The question is which of 15 crystals of space group P2/m has a shear modulus of 43.4 GPa, within 4.0 GPa. The shear modulus was calculated for one candidate at a time, with PET-OMat-S in UPET 0.3.1.

From earlier calculations, the mean nearest-neighbour distance is already available for all candidates:

| candidate | mean nearest-neighbour distance (Å) |
|---|---|
| Zr4Si3Ge | 2.73 |
| Hf5NbN6 | 2.24 |
| Fe2Ni8PdPt | 2.50 |
| CoCu | 2.45 |
| Co2NiRuSi8 | 2.34 |
| HfTi2TaN4 | 2.17 |
| Sn6TeSe2S3 | 2.97 |
| TiTa3O8 | 2.01 |
| FeCoPd2 | 2.66 |
| TaNb4Ru5 | 2.67 |
| NaScZn4P4 | 2.47 |
| InCuAu2Sn4 | 2.74 |
| Lu2Fe3Ru3Si4 | 2.47 |
| ScAlIn2N4 | 2.20 |
| Ta7W | 2.82 |

Among crystals of space group P2/m, a larger mean nearest-neighbour distance has generally gone together with a lower shear modulus in earlier results. The selection here is guided accordingly.

For the first candidate, Co2NiRuSi8, the shear modulus comes out as 48.9 GPa. Since the result is above the target, I chose a crystal with a larger mean nearest-neighbour distance, namely CoCu (2.45 Å), which gave 66.6 GPa. Contrary to the expected trend, CoCu took the result further from the target. The mean nearest-neighbour distance alone does not decide the outcome. Since the result is above the target, I chose a crystal with a larger mean nearest-neighbour distance, namely FeCoPd2 (2.66 Å), which gave 67.7 GPa. This result for FeCoPd2 runs against the expected trend, so the mean nearest-neighbour distance cannot be relied on entirely. Since the result is above the target, I chose a crystal with a larger mean nearest-neighbour distance, namely Ta7W (2.82 Å), which gave 39.7 GPa. This crystal is accordingly the one that was being looked for, and no further candidates need to be examined.